HfVCN (R3m): which biaxial strain in the (0001) plane gives a Fermi velocity of 4.282 ×10⁵ m/s, to within 0.009 ×10⁵ m/s? Calculations with PBEsol in Quantum ESPRESSO should answer this. Calculations are limited to the settings -1.5, -1, -0.5 and 0 %.

The first calculation, at 0 %, comes out at 4.103 ×10⁵ m/s. A value below the target at the end of the range leaves only one direction open. The run with -1 % comes next and gives 4.224 ×10⁵ m/s. The last two runs, joined by a straight line, meet the target at roughly -1.48 %. Using -1.5 %, the nearest available, gives 4.279 ×10⁵ m/s. That meets the target of 4.282 ×10⁵ m/s within tolerance. No further runs needed.